### Setting the formation energy of Zr3HfN4 (Cmmm) through the share of N replaced by C

The aim is to find the share of N replaced by C at which Zr3HfN4 (Cmmm) has a formation energy of -1.19 eV/atom, to within 0.04 eV/atom. Calculations use PBE in Quantum ESPRESSO. The available settings are 0, 25, 50, 75 and 100 %. No other settings can be run.

The search begins at 0 %, which gives -1.75 eV/atom. The first run was at an end of the available range, and the result came out too low. This leaves settings on one side only. The next choice is 25 %, which gives -1.58 eV/atom. A linear estimate from the last two runs puts the target near 82 %. We run at 75 %, the closest setting, and get -1.19 eV/atom. This value is within the tolerance of the target. The search took three runs in total.